### Finding the pressure that sets the mean nearest-neighbour distance of TiTa2Nb2N5 (R3m)

The mean nearest-neighbour distance of TiTa2Nb2N5 (R3m) should come to 2.138 Å, give or take 0.001 Å. We vary the pressure and compute the mean nearest-neighbour distance with PET-OMAD-S in UPET 0.3.1. The search is limited to 0, 4, 8 and 12 GPa. Runs at other settings are not possible.

The first run, at 0 GPa, gives 2.156 Å. The value so far is too high. Since pressure usually brings the atoms closer together, the next setting is 8 GPa. It gives 2.138 Å. This lies within the tolerance of the target. The search took two runs.